Screening crystals that contain platinum for a target net spin moment per atom

Question: which of 11 crystals that contain platinum has a net spin moment per atom of 0.6 μB, within 0.1 μB? The net spin moment per atom is calculated for one candidate at a time with RPBE in VASP. Prior to the calculations, each structure was relaxed with PBE.

Below are the candidates with their density of states near the Fermi level, obtained in earlier calculations.

```
candidate           DOS within 0.2 eV of the Fermi level (states/eV per atom)
Ag2Pt3Ru5 (Cmmm)                                                          1.4
Ni3Pt (C2/c)                                                              1.6
Co2PdPt (Pmmm)                                                            1.2
Mn2Fe2Ni5Pt (P4mm)                                                        1.0
Mn4PdPt (R-3m)                                                            0.8
CrCd2FePt2 (R3m)                                                          0.7
FeNi4Pt2 (R-3m)                                                           1.4
Co4PdPt (R-3m)                                                            1.1
MnFeNi4Pt2 (C2/m)                                                         0.7
Ni4PdPt (R-3m)                                                            1.7
MnPt3 (Cu3Au type)                                                        0.8
```

Among crystals that contain platinum, a higher density of states near the Fermi level has mostly gone with a smaller net spin moment per atom in earlier results, and the search uses this as a guide.

1. Mn4PdPt was calculated first and gives 2.9 μB.
2. Too high. Moving to a higher density of states near the Fermi level, the next candidate is Ni4PdPt (1.7 states/eV per atom), which gives 0.4 μB.
3. Drawing a straight line through the last two points places the target near a density of states near the Fermi level of 1.6 states/eV per atom. Ni3Pt (1.6 states/eV per atom) is nearest among those left and gives 0.6 μB.

The crystal meets the requirement, so no further candidates are checked. Total: three runs.